This workflow searches 13 crystals that contain calcium for one whose elastic constant C11 equals 352.38 GPa to within 10.00 GPa, calculating candidates one after another with PBE in VASP. For each candidate, the formation energy is known from previous calculations. The values are as follows.

| candidate | structure | formation energy (eV/atom) |
|---|---|---|
| CaCu5 | P6/mmm | −0.13 |
| BaCaHf2O6 | P4/mmm | −3.32 |
| CaSnSO2 | P4/mmm | −1.53 |
| CsCaIBr2 | P4/mmm | −1.95 |
| CaRuO3 | cubic perovskite | −1.70 |
| CaSc2SnO6 | R-3 | −2.82 |
| Ca3SiS | Pm-3m | −0.81 |
| CaLiMg2 | P4/mmm | −0.06 |
| CaTiTeO2 | P3m1 | −2.27 |
| Ca3SnO | Pm-3m | −1.63 |
| CaHfO3 | cubic perovskite | −3.26 |
| CaZrAl2O6 | P4/mmm | −2.93 |
| Ca2NbAlO6 | P4/mmm | −2.94 |

Since, among crystals that contain calcium, the elastic constant C11 has mostly been lower where the formation energy is higher, the workflow takes this into account when choosing the next candidate.

The first calculation, for Ca3SiS, yields 109.34 GPa. The result falls short of the target, so the search moves to Ca2NbAlO6, whose formation energy of −2.94 eV/atom is lower. It gives 353.22 GPa. Since the result lies within the tolerance around the target of 352.38 GPa, this crystal is the one sought, and the search is complete.